To see where the mean nearest-neighbour distance of B2PN (R3m) comes to 1.692 Å within 0.001 Å, I varied the biaxial strain in the (0001) plane and calculated each case with GFN1-xTB in tblite. Runs are possible only at -1.5, -0.75, 0, +0.75 and +1.5 %.

At 0 %, the first result was 1.698 Å. The last result was too high, and since stretching a crystal usually moves its atoms apart, −1.5 % was the sensible next setting. That run gave 1.688 Å. Following a straight line through the last two results, I expected the target near −0.90 %. So I tried −0.75 %, the nearest setting, and got 1.693 Å. This meets the target of 1.692 Å within the tolerance, and I ended the search after three runs.